**GaAlN2 (P4/mmm): minimum direct gap against strain along [001] under uniaxial stress**

We look for the strain along [001] under uniaxial stress at which GaAlN2 (P4/mmm) has a minimum direct gap of 2.20 eV. A deviation of up to 0.01 eV is accepted. Each run is an LDA calculation with Quantum ESPRESSO 7.5. Runs can be done at -3, -2, -1 and 0 % and nowhere else. Any answer has to come from one of these settings.

At -1 %, the first calculation gives 2.35 eV. The value is above the target. To find the direction, a second run is made at 0 %. The result is 2.42 eV. A straight line through the last two points hits the target near -3.1 %. Running at -3 %, the closest setting, gives 2.20 eV. The result falls within the tolerance. The search is done, with three runs in total.

The runs above are summed up in the next table. Rows follow the order of the runs.

```
strain (%)	minimum direct gap (eV)
-1	2.35
0	2.42
-3	2.20
```